The question is which of 11 crystals of space group P-62m that contain oxygen has a mean nearest-neighbour distance of 2.142 Å, within 0.007 Å. We calculate the mean nearest-neighbour distance for one candidate at a time, with PET-OMat-S in UPET. Before the search, the mean atomic mass of each candidate is available. The values are these:

| candidate | mean atomic mass (u) |
|---|---|
| Y3TiO6 | 41.06 |
| Y3VO6 | 41.37 |
| TiO | 31.93 |
| La6TiVO12 | 56.21 |
| La3VO6 | 56.37 |
| LiO | 11.47 |
| Y3MnO6 | 41.77 |
| KO | 27.55 |
| Y3CrO6 | 41.47 |
| Y3CoO6 | 42.16 |
| NaO | 19.49 |

Among crystals of space group P-62m that contain oxygen, a higher mean atomic mass mostly goes with a larger mean nearest-neighbour distance, as earlier results show. We use this to choose which candidate to calculate.

We start with Y3VO6 and obtain a mean nearest-neighbour distance of 2.074 Å.

The result is below the target. We therefore choose a candidate with a higher mean atomic mass, namely La6TiVO12 (56.21 u), and obtain 2.131 Å.

We are below the target and go to a higher mean atomic mass: the calculation for La3VO6, with a mean atomic mass of 56.37 u, yields 2.156 Å.

At this point the protocol stops. The rule we followed, together with the results collected so far, places the mean atomic mass of the wanted crystal between 56.21 u and 56.37 u. No candidate that remains untried has a mean atomic mass in that interval. The nearest value we obtained was 2.131 Å, for La6TiVO12.